Which of 14 crystals of space group R3m has a density of 3.428 g/cm³, within 0.100 g/cm³? To find out, the density is calculated with AM05 in SIESTA 5.4.2 for one candidate at a time. Already available for all candidates is the mean atomic mass, listed in the following table.

<table>
<tr><th>candidate</th><th>mean atomic mass (u)</th></tr>
<tr><td>SrZrO3</td><td>45.37</td></tr>
<tr><td>CuBiSe2</td><td>107.62</td></tr>
<tr><td>LuYZn17</td><td>72.39</td></tr>
<tr><td>AlInO3</td><td>37.96</td></tr>
<tr><td>Al2SbAs</td><td>62.66</td></tr>
<tr><td>GeSnC12</td><td>23.96</td></tr>
<tr><td>CdSnPb2Se4</td><td>120.18</td></tr>
<tr><td>Cd4Te3Se</td><td>113.93</td></tr>
<tr><td>SrHfO3</td><td>62.82</td></tr>
<tr><td>VPO3</td><td>25.98</td></tr>
<tr><td>CaMnSeS</td><td>51.51</td></tr>
<tr><td>SrTiO3</td><td>36.70</td></tr>
<tr><td>Sr3LaTa3O12</td><td>59.82</td></tr>
<tr><td>Ga2CS</td><td>45.88</td></tr>
</table>

Earlier results for crystals of space group R3m show that those with a higher mean atomic mass mostly have a higher density. This trend guides the choice of candidates.

1. The search starts with Cd4Te3Se. Its density is 5.783 g/cm³.
2. The result lies above the target. The next candidate therefore has a lower mean atomic mass, namely Al2SbAs at 62.66 u, and gives 3.940 g/cm³.
3. Fitting a straight line to the last two results gives about 48.42 u as the mean atomic mass for the target. With 45.88 u, Ga2CS is the nearest candidate left, and it comes out at 4.716 g/cm³.
4. Against expectation, the calculation for Ga2CS leads away from the target. Since the mean atomic mass does not account for everything, more candidates have to be tried. Being too high, the value points to a lower mean atomic mass. Accordingly, VPO3 (25.98 u) is calculated next, giving 3.467 g/cm³.

That matches the target of 3.428 g/cm³ within the tolerance, so this is the crystal that was looked for.